Picking a crystal by its longitudinal speed of sound from crystals that contain aluminium

Among 12 crystals that contain aluminium, which reaches a longitudinal speed of sound of 7.994 km/s to within 0.200 km/s? MACE 0.3.16 calculations with MACE-MPA-0+D3(BJ), one candidate at a time, will tell.

The mean atomic mass of each candidate, known beforehand, is listed below.

```
candidate	structure	mean atomic mass (u)
AlGaIn3N5	R3m	51.1
InAlSb2	P-4m2	96.3
AlGaIn2Sb3As	Pm	95.8
Al2AsP	R3m	40.0
YScAl2O6	P-3m1	28.4
LuAl3O6	Cm	35.2
ScAlO3	R32	24.0
Al4AsP3	Amm2	34.5
Al2Ga6P7N	Pm	43.9
HfTiAl4O10	Amm2	30.9
Al4InSb4P	I-4	74.1
Zn2Al2GaInO8	C2/m	35.5
```

In earlier results for crystals that contain aluminium, mean atomic masses and longitudinal speeds of sound mostly move in opposite directions: a higher mean atomic mass, a lower longitudinal speed of sound. The selection follows this trend.

First run: YScAl2O6, giving 8.396 km/s. The value exceeds the target, so the next candidate has a higher mean atomic mass. Al4AsP3, at 34.5 u, gives 7.494 km/s. The linear estimate is a mean atomic mass of about 31.1 u. Of the remaining candidates, HfTiAl4O10 comes closest with 30.9 u, and it gives 7.933 km/s. This crystal matches the target value 7.994 km/s, so the search stops after three runs.